Out of 9 crystals that contain lead, one is sought whose minimum direct gap equals 2.94 eV within 0.10 eV. The minimum direct gap is computed candidate by candidate with PBE0@PBE in GPAW. Before these calculations, all structures had been relaxed with PBE. For each candidate the mean atomic mass is known in advance, as listed below.

```
candidate	structure	mean atomic mass (u)
MgPbSeS	R3m	86
CsPbBr3	Pnma	116
Tl2SnPbI6	P4/mmm	150
HfSnPb2O6	P4mm	81
CdPbSeS	R3m	108
Pb3TeSeS	Imm2	143
LaTaPb2O6	Amm2	83
Ca2PbF6	P-3m1	45
SiGe2PbS5	Cm	60
```

Earlier results for crystals that contain lead show that the mean atomic mass and the minimum direct gap mostly move in opposite directions. This trend guides the choice of candidates.

For the first candidate, Ca2PbF6, the minimum direct gap is 7.09 eV. Since the result is too high, a candidate with a higher mean atomic mass is chosen. Pb3TeSeS has a mean atomic mass of 143 u and gives 1.74 eV. The last two results define a straight line that meets the target at a mean atomic mass near 121 u. The candidate CsPbBr3, with 116 u, comes closest. The calculation gives 4.59 eV. The search ends without a match. The results so far and the rule that guided the search put the mean atomic mass of the wanted crystal between 116 u and 143 u. None of the untried candidates falls in that range. The closest result was that of Pb3TeSeS, at 1.74 eV.